### Which of the crystals of space group C2/m has the wanted minimum direct gap

We search 12 crystals of space group C2/m for a minimum direct gap of 4.3 eV, within 0.2 eV, calculating one candidate at a time with HSE06 in VASP.

Earlier calculations provide the formation energy for each of the candidates, which we collect in the table below.

| candidate | formation energy (eV/atom) |
|---|---|
| Sr2AgAuO4 | -1.54 |
| LaGaAu2O4 | -1.63 |
| Ba2Cu2O3 | -1.79 |
| Mg2SiGeO6 | -2.41 |
| Mg2HgC3N6 | -0.27 |
| AlWO4 | -2.54 |
| Y3Sc2InN6 | -1.56 |
| Ba2LaTaO6 | -3.24 |
| LaInAu2O4 | -1.62 |
| CdPb4Te5 | -0.45 |
| Mg2GeSnO6 | -2.06 |
| HgPb4Te5 | -0.37 |

Earlier results for crystals of space group C2/m show that those with a higher formation energy mostly have a smaller minimum direct gap, and we use this to guide the choice of the next candidate.

The first candidate is CdPb4Te5, whose minimum direct gap comes out at 1.4 eV.

That is too low, so the next candidate should have a lower formation energy: Mg2SiGeO6, with -2.41 eV/atom, which gives 5.7 eV.

A straight line through the last two results puts the target at a formation energy of about -1.77 eV/atom. Of the candidates left, Ba2Cu2O3 comes nearest with -1.79 eV/atom, and it gives 3.7 eV.

A linear estimate based on the last two results gives a formation energy of about -1.98 eV/atom, and Mg2GeSnO6, with -2.06 eV/atom, is closest among the remaining candidates. Its result is 4.3 eV.

This is the crystal we were looking for, so the search ends here after four runs.